Identification of a crystal with a prescribed mean nearest-neighbour distance among crystals of three elements

To identify which of 12 crystals of three elements reaches a mean nearest-neighbour distance of 2.0801 Å within 0.0400 Å, the mean nearest-neighbour distance is calculated candidate by candidate with r2SCAN as implemented in VASP.

Known values of the mean atomic mass for the candidates are collected in the following table.

| candidate | mean atomic mass (u) |
|---|---|
| VFeO3 (R3c) | 31.0 |
| Ga3SbS4 (I4/mmm) | 57.4 |
| Ti3Al3C5 (P6_3/mmc) | 25.9 |
| HfTaC2 (Cm) | 95.9 |
| ScAl3N4 (Cm) | 22.7 |
| InAgPt6 (P4/mmm) | 174.1 |
| ZrAl2O5 (Cmcm) | 28.1 |
| CsInCl2 (Cmcm) | 79.7 |
| CaSn2O5 (Cmcm) | 44.7 |
| Si3Sn6Pb (Cm) | 100.4 |
| In2AsP (Pmn2_1) | 83.9 |
| CdHg4S5 (Imm2) | 107.5 |

In earlier results for crystals of three elements, crystals with a higher mean atomic mass were mostly found to have a larger mean nearest-neighbour distance, and this was taken into account in choosing the next candidate.

Calculation of CsInCl2 as the first candidate yields 3.1409 Å. The value is too high, and ScAl3N4, having a lower mean atomic mass of 22.7 u, is therefore examined. It gives 1.9058 Å. Linear estimation based on the previous two results points to a mean atomic mass of about 30.7 u. Accordingly, VFeO3, with 31.0 u, is calculated next, giving 1.9464 Å. The value is too low, and CaSn2O5, having a higher mean atomic mass of 44.7 u, is therefore examined. It gives 2.0613 Å. This crystal meets the target within the tolerance and is thus the one being looked for.